Matching a set formation energy within crystals of four elements

To find which of 15 crystals of four elements reaches a formation energy of −3.000 eV/atom within 0.100 eV/atom, the formation energy is calculated for one candidate after another with AM05 in SIESTA.

Each candidate's mean atomic mass is available in advance, as listed here.

```json
[
  {"candidate": "Hf2NbWGe8", "structure": "Pmmm", "mean atomic mass (u)": 101.23},
  {"candidate": "ZrHfTi2N4", "structure": "P2/m", "mean atomic mass (u)": 52.68},
  {"candidate": "La6InHgC2", "structure": "P4/mmm", "mean atomic mass (u)": 117.29},
  {"candidate": "Sr2TiNbO6", "structure": "I4/m", "mean atomic mass (u)": 41.20},
  {"candidate": "CsLiMoO4", "structure": "F-43m", "mean atomic mass (u)": 42.83},
  {"candidate": "TaNb2CO2", "structure": "Cm", "mean atomic mass (u)": 68.46},
  {"candidate": "KCdI2Br", "structure": "P4/mmm", "mean atomic mass (u)": 97.04},
  {"candidate": "Zr2TiNbN4", "structure": "Pmmm", "mean atomic mass (u)": 47.41},
  {"candidate": "NaLiBi2O6", "structure": "R32", "mean atomic mass (u)": 54.39},
  {"candidate": "SnPb2TeS2", "structure": "Imm2", "mean atomic mass (u)": 120.80},
  {"candidate": "Rb2PNO6", "structure": "Pm", "mean atomic mass (u)": 31.19},
  {"candidate": "Mg4Te2SeS", "structure": "Pm", "mean atomic mass (u)": 57.93},
  {"candidate": "LiAl2AgTe4", "structure": "I-4", "mean atomic mass (u)": 84.90},
  {"candidate": "Al2SnPbO6", "structure": "P4/mmm", "mean atomic mass (u)": 47.59},
  {"candidate": "Zr2HfGeO8", "structure": "Cm", "mean atomic mass (u)": 46.80}
]
```

In earlier results for crystals of four elements, the formation energy is mostly higher when the mean atomic mass is higher. This is used to choose the next candidate. The first candidate is KCdI2Br, with a calculated formation energy of −1.124 eV/atom. The value is above the target, so Sr2TiNbO6 comes next. Its mean atomic mass, 41.20 u, is lower, and its result is −3.164 eV/atom. A straight line through the last two results puts the target at a mean atomic mass of about 45.69 u. Of the remaining candidates, Zr2HfGeO8 comes nearest, with 46.80 u. It gives −2.936 eV/atom. This is the crystal sought, and the search ends.